Finding the biaxial strain in the (001) plane at which Ba2ZrTiO6 (P4/mmm) reaches a target mean nearest-neighbour distance

In this protocol the biaxial strain in the (001) plane is varied until the mean nearest-neighbour distance of Ba2ZrTiO6 (P4/mmm), calculated with PBE in GPAW, matches 2.2024 Å within 0.0020 Å. Runs are available at -2.25, -1.5, -0.75 and 0 % and at no other setting.

A first calculation at -1.5 % gives a value of 2.1846 Å.

As the current result is too low and stretching a crystal usually moves its atoms apart, the search continues on the side this indicates, with -0.75 %. That run gives 2.1945 Å.

Drawing a straight line through the two most recent results, we estimate that the target is reached near -0.15 %. We therefore run at 0 %, the closest available setting, and obtain 2.2037 Å.

The target of 2.2024 Å is thus met within the tolerance, which concludes the search.